At which biaxial strain in the (11-20) plane does the in-plane stress of BiFeO3 (R3c) come to -1.5 GPa, within 0.3 GPa? I settle this with SevenNet-l3i5 calculations in SevenNet. I can run the calculations only at the following settings: -2, -1, +1 and +2 %.

I begin with a run at +1 % and obtain 1.4 GPa. The result so far is too high. Since more stretching needs more tensile stress, I move to -2 %, which gives -3.0 GPa. The linear estimate from the last two runs is about -1.0 %. The closest setting is -1 %. It gives -1.5 GPa. This is close enough to -1.5 GPa, so no further run is needed.